## Biaxial strain in the (100) plane needed to reach a target mean nearest-neighbour distance in K3Cd2Cl7 (I4/mmm)

We look for the biaxial strain in the (100) plane at which the mean nearest-neighbour distance of K3Cd2Cl7 (I4/mmm) equals 2.783 Å, allowing a tolerance of 0.003 Å. The answer comes from calculations with MACE-MPA-0 in MACE 0.3.16. Keep in mind that runs exist only for -2.25, -1.5, -0.75 and 0 %, so the answer must be one of these settings.

Run one is made at 0 %. It gives 2.788 Å.

The value so far is too high. Since stretching a crystal usually moves its atoms apart, the next setting to try is -1.5 %, which gives 2.763 Å.

The runs at -1.5 % and 0 % lie on either side of the target. At -0.75 %, between them, the value is 2.775 Å.

For this case no setting is good enough. The target of 2.783 Å lies between the results for -0.75 % and 0 %, neighbours in the list of settings, and both miss it by more than the tolerance. 0 % comes closest, at 2.788 Å, and a straight line through the two results meets the target at about -0.29 %.